### Tuning the minimum direct gap of Zn5Te2S3 (C2) by strain along [010] under uniaxial stress

We looked for the strain along [010] under uniaxial stress at which Zn5Te2S3 (C2) has a minimum direct gap of 2.10 eV, to within 0.01 eV, using r2SCAN in the unnamed plane-wave code. Before these calculations, all structures had already been relaxed with PBEsol. Runs were only possible at 0, +1, +2 and +3 %.

The search began at +2 %. The result was 2.08 eV. The value was below the target. Since the direction was not yet known, we tried +3 % next and got 2.04 eV.

This moved away from the target. We went to the other side, to +1 %, and got 2.10 eV. With that, the target was met and the search was closed.

All runs described above are listed below in the order in which they were made.

| strain (%) | minimum direct gap (eV) |
|---|---|
| 2 | 2.08 |
| 3 | 2.04 |
| 1 | 2.10 |